The density of Mg3Zn5O8 (Imm2) as a function of biaxial strain in the (010) plane

At what biaxial strain in the (010) plane is the density of Mg3Zn5O8 (Imm2) equal to 4.258 g/cm³, within 0.005 g/cm³? We settle this with PBE calculations in VASP 6.6.1. Keep in mind that the runs are limited to -0.75, 0, +0.75 and +1.5 %.

The first run, at +0.75 %, gives 4.225 g/cm³.

The current value is too low. From physics, stretching a crystal usually lowers its density, so the search moves on to 0 %. The result is 4.257 g/cm³. That is within the tolerance, so the search ends here after two runs.